At which biaxial strain in the (0001) plane does the density of InAlN2 (R3m) come to 5.51 g/cm³, within 0.01 g/cm³? This was determined from PBEsol calculations in VASP 6.6.1. Only the settings -1, -0.5, 0, +0.5 and +1 % are accessible in the present set of runs.

We started at 0 %, which gives 5.47 g/cm³. At this stage the result was too low. It is known that stretching a crystal usually lowers its density, so −1 % was chosen next, giving 5.55 g/cm³. Linear estimation from the last two results places the target near −0.50 %, so we ran −0.5 %, which yields 5.51 g/cm³. Since this result is within the tolerance, no further runs were needed. In total, the search took three runs.